### Finding the share of Ge replaced by Se at which GeO2 (rutile) reaches a wanted gap between filled and empty levels

At which share of Ge replaced by Se does the gap between filled and empty levels of GeO2 (rutile) reach 2.945 eV, within 0.040 eV? We answer this with HSE06 calculations in the unnamed code. Runs can be performed at 0, 6.25, 12.5 and 25 %, but not at any intermediate setting.

We start at 0 %, which gives 3.820 eV. The first run used an end setting of the range and gave a value that is too high, so only settings on one side remain. We therefore continue with 12.5 %, which gives 2.851 eV. The target lies between the results at 0 % and 12.5 %, so we try 6.25 % in between, which gives 2.949 eV. That result meets the target of 2.945 eV within the tolerance, and we stop after three runs.

Here is the full list of runs, in the same order as they were made.

```
share replaced (%)  gap between filled and empty levels (eV)
0                                                      3.820
12.5                                                   2.851
6.25                                                   2.949
```